Finding a wanted density among crystals of four elements

Using PET-OMAD-S in UPET, I calculate the density of one candidate at a time until one of 15 crystals of four elements reaches 4.71 g/cm³, within 0.20 g/cm³.

The table below gives the mean atomic mass of each candidate, which is known in advance.

| candidate | structure | mean atomic mass (u) |
|---|---|---|
| GaAuAsP | R3m | 93 |
| Al2Ga2SbN3 | Pm | 45 |
| YAlGaN3 | P1 | 38 |
| GaInTeSe | Fmmm | 98 |
| Li6WSiO8 | Pm | 24 |
| Sc2ZrAs2Se2 | Pmmm | 70 |
| Mg6Te2SeS3 | P3m1 | 48 |
| TaNbW2S8 | Cmmm | 75 |
| Al2InBSb4 | P3m1 | 83 |
| Zn2Sn2Sb3P | C2 | 96 |
| Ti3VWC5 | R3m | 44 |
| Y2Sc2BN5 | I4/mmm | 35 |
| SrTa2PbO6 | P4/mmm | 75 |
| YNbV5Sn6 | Cmm2 | 88 |
| Ga3InB2N6 | P3m1 | 36 |

Among crystals of four elements, a higher mean atomic mass mostly goes with a higher density, as earlier results show. This tells me which candidate to try. My first calculation is for YAlGaN3, and it gives 4.95 g/cm³. Since the value is too high, I choose a crystal with a lower mean atomic mass, namely Y2Sc2BN5 at 35 u. Its result is 4.82 g/cm³. So this is the crystal the search was after, and I stop here.